On the biaxial strain in the (10-10) plane at which Sc2InN3 (P-3m1) attains a prescribed electronic permittivity

For Sc2InN3 (P-3m1), the aim is an electronic permittivity of 8.60, within 0.01, and the quantity to be varied is the biaxial strain in the (10-10) plane. The calculations were carried out at the r2SCAN level in the unnamed plane-wave code. Calculations are, however, available only at -2, -1, 0, +1 and +2 %, so the answer must be drawn from these settings alone.

The first run, at +1 %, gives 8.53. This is too low, and a single run does not show in which direction to proceed, so a second run is made at −1 %. It gives 8.43. Drawing a straight line through the two most recent results, one expects the target at roughly +2.4 %. At +2 %, the nearest available setting, the value is 8.60. As this is within the tolerance of the target, the search is complete, having required three runs in all.

All the runs discussed in this section are collected below, in order of execution.

| strain (%) | electronic relative permittivity |
|---|---|
| 1 | 8.53 |
| −1 | 8.43 |
| 2 | 8.60 |